### Finding the thickness of a film with (11-20) faces that gives ZnCdTeSe (R3m) a wanted band gap

For ZnCdTeSe (R3m) I look for the thickness of a film with (11-20) faces that brings the band gap to 1.80 eV within 0.03 eV. The runs are revPBE+D3 calculations done in SIESTA. The structures used here had been relaxed beforehand with PBE, not with the method of the calculations themselves. I can only run calculations at the following settings: 6.6, 10.9, 15.3 and 19.7 Å.

At 10.9 Å the result is 1.57 eV. The value is below the target. A single run does not tell me the direction, so I try 19.7 Å next and get 1.27 eV. I reverse direction and try 6.6 Å, as the last step went the wrong way. It yields 1.79 eV. This is within the tolerance, so I stop here.